The question is which strain along [11-20] under uniaxial stress brings the density of SrMg2Bi2 (P-3m1) to 6.215 g/cm³, within 0.006 g/cm³. Calculations with PET-OMAD-S+D3(BJ) in UPET answer it. The available settings are -2.4, -1.2, 0, +1.2 and +2.4 %. No others can be run.

The first run, at 0 %, gives 6.202 g/cm³. So far the result is too low. Since stretching a crystal usually lowers its density, the next setting is -1.2 %. It gave 6.234 g/cm³. The search finds no suitable setting. -1.2 % and 0 % are adjacent, and 6.215 g/cm³ lies between their results. Both miss the tolerance. The best of the two is 0 %, at 6.202 g/cm³. A linear estimate places the target at about -0.5 %.